Using r2SCAN in the unnamed code, we calculate the maximum zone-centre phonon frequency without LO shift of 12 crystals of four elements one at a time until we find one at 408.7 cm⁻¹, within 30.0 cm⁻¹. Earlier calculations already give the volume per atom for every candidate. These values are collected here.

<table>
<tr><th>candidate</th><th>structure</th><th>volume per atom (Å³)</th></tr>
<tr><td>Li2ScAlO4</td><td>P-3m1</td><td>11.113</td></tr>
<tr><td>Ba2TaInO6</td><td>Fm-3m</td><td>14.319</td></tr>
<tr><td>Sr2Ca2As2O</td><td>Imm2</td><td>25.148</td></tr>
<tr><td>BeCdSi2As4</td><td>I-4</td><td>21.374</td></tr>
<tr><td>ZnGaCuSe3</td><td>Cm</td><td>22.152</td></tr>
<tr><td>InAgAuSn</td><td>P3m1</td><td>22.679</td></tr>
<tr><td>Cu2ZnSnS4</td><td>P-42m</td><td>19.808</td></tr>
<tr><td>Na2HfZnO4</td><td>C2/m</td><td>11.521</td></tr>
<tr><td>HfNb3C2N2</td><td>P-6m2</td><td>11.167</td></tr>
<tr><td>TiCdCu2S4</td><td>I-42m</td><td>20.075</td></tr>
<tr><td>BaSrSbCl</td><td>P4/mmm</td><td>37.179</td></tr>
<tr><td>Mg2InAgS4</td><td>I-42m</td><td>23.608</td></tr>
</table>

We let earlier results guide the search. For crystals of four elements, those with a larger volume per atom have mostly shown a lower maximum zone-centre phonon frequency without LO shift. We started with BaSrSbCl, which gives 127.3 cm⁻¹. Too low. We therefore moved to a smaller volume per atom and took Sr2Ca2As2O, with 25.148 Å³. It yields 413.0 cm⁻¹. This crystal meets the target within the tolerance, so no further candidates were needed after two runs.